The density of NbAs (I4_1md) should come to 8.57 g/cm³, within 0.02 g/cm³. The question is which pressure achieves this. Runs with PET-OMAD-S in UPET 0.3.1 are used to find out. Settings are fixed in advance. They are 0, 2.5, 5 and 10 GPa, and runs are possible at these only.

The first run is at 0 GPa. It gives 8.10 g/cm³.

The value so far is too low. It is known that pressure raises the density. The next setting is therefore 5 GPa. It gives 8.35 g/cm³.

A straight line through the last two runs reaches the target at about 9.4 GPa. The nearest available setting is 10 GPa. It gives 8.58 g/cm³.

The run at 10 GPa gives 8.58 g/cm³. That meets the target of 8.57 g/cm³. The search took three runs.